The question here is which pressure sets the volume per atom of W4TeSe4S3 (P3m1) to 19.56 Å³, within 0.04 Å³, and we answer it with rev-vdW-DF2 calculations in Quantum ESPRESSO. The available settings are 0, 0.5, 1, 1.5 and 2 GPa, and no others.

Our first run uses 0 GPa and returns 20.17 Å³. So far the result is too high, and pressure lowers the volume per atom. The search therefore continues with 0.5 GPa and obtains 19.93 Å³. From a linear estimate through the last two runs, the target lies at about 1.27 GPa. The closest setting we can use is 1.5 GPa, which gives 19.54 Å³. This is close enough to the target of 19.56 Å³, which ends the search after three runs.